The aim was to find the biaxial strain in the (100) plane at which the strain normal to the plane of Al4W (I4/m) reached -2.498 %, within 0.300 %. Calculations with SevenNet-0 in SevenNet 0.13.0 were used. Runs were possible only at -2.4, -1.2, +1.2 and +2.4 %.

The search started at +2.4 %, which gave -3.574 %. The last value came out too low. As a crystal that is stretched in a plane usually gets thinner across it, the appropriate side was clear, and +1.2 % produced -1.826 %. The search ended without a match. Neighbouring settings +1.2 % and +2.4 % bracketed -2.498 %, yet both missed the tolerance. +1.2 % came nearest with -1.826 %, and a straight line between the two results crossed the target near +1.7 %.